At which pressure does the mean nearest-neighbour distance of YAlO3 (R-3) reach 1.9614 Å, within 0.0010 Å? We answer this with AM05 calculations in SIESTA. The available settings are 0, 2, 4 and 8 GPa, and no others can be used for a run.

The starting run at 0 GPa comes out at 1.9764 Å. The value so far is too high. Since pressure usually brings the atoms closer together, the next run uses 2 GPa, which gives 1.9686 Å. From the last two runs, a straight line suggests 3.8 GPa. We take the nearest available setting, 4 GPa, and obtain 1.9612 Å. This is close enough to 1.9614 Å, so the search is complete after three runs.